We look for the pressure that brings the mean nearest-neighbour distance of MgCu2 (cubic Laves) to 2.5126 Å, within 0.0050 Å, using PBEsol calculations in VASP 6.6.1. We can compute the crystal only at 0, 5, 10, 15 and 20 GPa.

The search opens at 5 GPa with a result of 2.5583 Å. The current value is too high. It is known that pressure usually brings the atoms closer together, so the search shifts to 15 GPa and finds 2.5011 Å. The results at 5 GPa and 15 GPa enclose the target. At 10 GPa, between the two, the value is 2.5275 Å. The target of 2.5126 Å falls in the gap between neighbouring settings 10 GPa and 15 GPa, and both results miss it by more than the tolerance. The search therefore settles on the nearer one, 15 GPa, with 2.5011 Å, and notes that a straight line between the two results meets the target at about 12.8 GPa.

The following table collects each calculation from the text, in the sequence in which it ran.

```
pressure (GPa)  mean nearest-neighbour distance (Å)
5                                            2.5583
15                                           2.5011
10                                           2.5275
```